Determination of the pressure that sets the density of MgS (rock salt)

This search looks for the pressure that gives MgS (rock salt) a density of 3.36 g/cm³, allowing 0.04 g/cm³. All runs are done in the unnamed code with LDA. Only the settings -2, 0, 22.5 and 30 GPa are accessible to the calculations.

A first calculation at 30 GPa gives 3.48 g/cm³.
22.5 GPa is chosen next because the value so far is too high and pressure raises the density. It gives 3.34 g/cm³.
The result matches 3.36 g/cm³ within the tolerance. The search ends here.